We are looking among 11 crystals that contain tin for one with a longitudinal speed of sound of 5.69 km/s, to within 0.10 km/s. Each candidate is calculated separately with SevenNet-0 in SevenNet 0.13.0.

The following table collects the mean nearest-neighbour distance of the candidates from earlier calculations.

\begin{tabular}{lrr}
\hline
candidate & structure & mean nearest-neighbour distance (Å) \\
\hline
CaSnO3 & R-3 & 2.13 \\
BaZr2SnO6 & Pmm2 & 2.17 \\
MgSi2Ge2Sn3N8 & P1 & 1.89 \\
LiGaSn2O6 & R3 & 2.03 \\
Hf6SiSnO16 & C2/m & 2.01 \\
Ni2AuSn3 & P6\_3/mmc & 2.60 \\
HfSnSO2 & P4/mmm & 2.32 \\
NaSn2HO5 & Cm & 1.84 \\
SnPb2Te2Se & Imm2 & 3.06 \\
SnO2 & Pbca & 2.08 \\
Cs4Sn3PbF12 & Im-3m & 2.60 \\
\hline
\end{tabular}

A useful guide for crystals that contain tin: in earlier results, a larger mean nearest-neighbour distance mostly came with a lower longitudinal speed of sound. We choose candidates with this in mind.

We start with HfSnSO2, which gives 5.44 km/s. Since we fell short, we look for a smaller mean nearest-neighbour distance. BaZr2SnO6, at 2.17 Å, gives 5.69 km/s. That meets the target of 5.69 km/s within the tolerance, and the search stops here.